Setting the minimum direct gap of AlGaIn2O6 (P-6m2) by means of the biaxial strain in the (0001) plane

Calculations with SIESTA 5.4.2 at the PBE+D3(BJ) level were used to find the biaxial strain in the (0001) plane for which the minimum direct gap of AlGaIn2O6 (P-6m2) lies within 0.01 eV of 1.87 eV. Only a fixed set of settings could be run, namely 0, +1.2, +2.4 and +3.6 %.

The first run, at +2.4 %, gave 1.71 eV. The value was too low. Since one run alone does not indicate the direction, a second run followed at +3.6 %, giving 1.65 eV.

A straight line through the last two runs reaches the target at about -0.8 %. The nearest available setting is 0 %, and it gave 1.87 eV. This is within the tolerance, so the search ended there after three runs.